Picking from crystals that contain sulfur by band gap

Here the task is to find, among 12 crystals that contain sulfur, a crystal whose band gap is 1.01 eV, with a tolerance of 0.10 eV. Each candidate is calculated separately with LDA, running the unnamed code. The table below lists the mean atomic mass of each candidate, which is already known.

```
candidate         mean atomic mass (u)
MnS (rock salt)                     43
SrSO4 (F-43m)                       31
GeS2 (P4_2/nmc)                     46
CdS (wurtzite)                      72
Hg3Se2S (P3m1)                     132
PtS2 (CdI2 type)                    86
MoS2 (R3m)                          53
MoS2 (P-3m1)                        53
Sn4SeS3 (Pm)                        81
PbSnS2 (R-3m)                       98
K2SO4 (Pnma)                        25
Hf2S (P6_3/mmc)                    130
```

Among crystals that contain sulfur, a higher mean atomic mass has mostly gone with a smaller band gap in earlier results, so I let that steer the search.

For MoS2 (R3m), the first candidate, I find 0.74 eV. Too low, then. I move to GeS2, whose mean atomic mass is lower at 46 u, and get 0.96 eV. This is close enough to the target of 1.01 eV, so I stop here with this crystal after two runs.